Goal: an in-plane stress of -8.054 GPa for WSi2 (P6_222), within 1.000 GPa, by tuning the biaxial strain in the (11-20) plane. Calculations: PBEsol in SIESTA. I can only run the calculations at -2, -1, +1 and +2 %.

First setting tried: +2 %. Result: 9.655 GPa. So far the result is too high. I know that more stretching needs more tensile stress, so the next setting to try was +1 %. It gave 5.090 GPa. A straight line through the last two runs reaches the target at about -1.9 %. The nearest setting available is -2 %, which gives -11.786 GPa. The last two runs, joined by a straight line, point to about -1.3 %. The closest I can take is -1 %, which gives -5.592 GPa. I found no setting that works. Between the adjacent settings -2 % and -1 % the result passes through -8.054 GPa, but neither run is within tolerance. The nearer one is -1 % at -5.592 GPa. Drawing a straight line between the two results, I would expect the target at roughly -1.4 %.